Among 11 crystals that contain oxygen, we look for one with a refractive index of 1.930, within 0.020. We calculate candidates one by one with PBEsol in VASP.

Earlier calculations give the band gap of each candidate:

```
candidate  structure  band gap (eV)
BPO4             I-4           7.31
Hf2TiSiO8       Cmm2           2.11
Mg3ZnO4       P4/mmm           2.55
SnSiO4        P2_1/c           2.07
LaAlO3      P6_3/mmc           3.37
HfSnO4          Pmmn           1.93
Ca2ZrTiO6       I4/m           2.88
AlGaO3           R32           4.01
KLaTi2O6       I-42m           1.95
Na7LiO4        P-43m           2.15
Si2GeSnO8      I-4m2           1.63
```

Earlier results on crystals that contain oxygen point to a trend: where the band gap is larger, the refractive index is mostly lower. This trend guides the choice. The first candidate is KLaTi2O6. It gives 2.579. That is too high, so we turn to a crystal with a larger band gap: BPO4, with 7.31 eV. It gives 1.623. We need a higher value, so we choose LaAlO3, with a smaller band gap of 3.37 eV. Its result is 2.021. A straight line through the last two results puts the target at a band gap of about 4.27 eV. Of the candidates left, AlGaO3 comes nearest (4.01 eV), and it gives 1.942. This crystal meets the requirement, and we end the search.